To find the pressure at which LiCuS (half-Heusler) has a band gap of 1.16 eV (within 0.02 eV), calculations were run with PBEsol using VASP 6.6.1. Calculations exist at 0, 4, 8 and 12 GPa. Settings in between were not run.

A first run is made at 8 GPa. It gives 1.31 eV. Since the value is too high and the direction is not yet known, a second run is made at 12 GPa. The result is 1.45 eV. A linear estimate from the last two runs gives about 3.7 GPa. The next run is therefore at 4 GPa, the nearest available setting, and the result is 1.15 eV. Since this falls within the tolerance, the search is complete.

All runs from this section appear in the table that follows, listed in the order they were made.

| pressure (GPa) | band gap (eV) |
|---|---|
| 8 | 1.31 |
| 12 | 1.45 |
| 4 | 1.15 |